## Search among crystals that contain nitrogen for a target minimum direct gap

To identify which of 12 crystals that contain nitrogen reaches a minimum direct gap of 3.896 eV, within 0.100 eV, the candidates are calculated in turn with PBE in CP2K. The geometries were taken from an earlier relaxation with PBEsol.

Values of the mean atomic mass are known for all candidates and are summarised below.

```json
[
  {"candidate": "Y2ScAlN4", "structure": "R3m", "mean atomic mass (u)": 38.22},
  {"candidate": "ScAl3N4", "structure": "Cm", "mean atomic mass (u)": 22.74},
  {"candidate": "Sc3Ga2N5", "structure": "I4/mmm", "mean atomic mass (u)": 34.43},
  {"candidate": "Hf3Si3N8", "structure": "R3", "mean atomic mass (u)": 52.27},
  {"candidate": "Y6AlGaN8", "structure": "P3m1", "mean atomic mass (u)": 46.39},
  {"candidate": "YAl2Ga4InN8", "structure": "Pm", "mean atomic mass (u)": 40.54},
  {"candidate": "Al3BN4", "structure": "Pm", "mean atomic mass (u)": 18.47},
  {"candidate": "ZnSiN2", "structure": "Pna2_1", "mean atomic mass (u)": 30.37},
  {"candidate": "PbPN3", "structure": "Amm2", "mean atomic mass (u)": 56.04},
  {"candidate": "CsLiSnN2", "structure": "P-4m2", "mean atomic mass (u)": 57.31},
  {"candidate": "YAl5N6", "structure": "P2/m", "mean atomic mass (u)": 25.65},
  {"candidate": "ZrZnN2", "structure": "Ima2", "mean atomic mass (u)": 46.15}
]
```

The choice is guided by earlier results for crystals that contain nitrogen, in which those with a higher mean atomic mass mostly have a smaller minimum direct gap.

As the first candidate, Hf3Si3N8 is calculated, and its minimum direct gap comes out as 2.857 eV. As the value is too low, YAl2Ga4InN8 is calculated next, its mean atomic mass being lower at 40.54 u. The result is 1.522 eV. Against the rule of thumb, the result for YAl2Ga4InN8 lies further from the target, so other factors besides the mean atomic mass must play a role. The search continues. As the value is too low, Al3BN4 is calculated next, its mean atomic mass being lower at 18.47 u. The result is 4.329 eV. From a linear estimate through the last two results, the target corresponds to a mean atomic mass of about 21.87 u. The closest remaining candidate is ScAl3N4, with 22.74 u, which yields 3.876 eV. The crystal sought is thus found after four runs.